To see where the mean nearest-neighbour distance of Si3Ge5 (P3m1) comes to 2.4102 Å within 0.0008 Å, I varied the biaxial strain in the (0001) plane and calculated each case with Tersoff in LAMMPS. The settings available to me are 0, +1, +2 and +3 %, and nothing in between.

At 0 %, the first result was 2.4041 Å. The last result was too low, and since stretching a crystal usually moves its atoms apart, +2 % was the sensible next setting. That run gave 2.4155 Å. Following a straight line through the last two results, I expected the target near +1.1 %. So I tried +1 %, the nearest setting, and got 2.4100 Å. That falls within the tolerance, so I did not need further runs. It took three runs in all.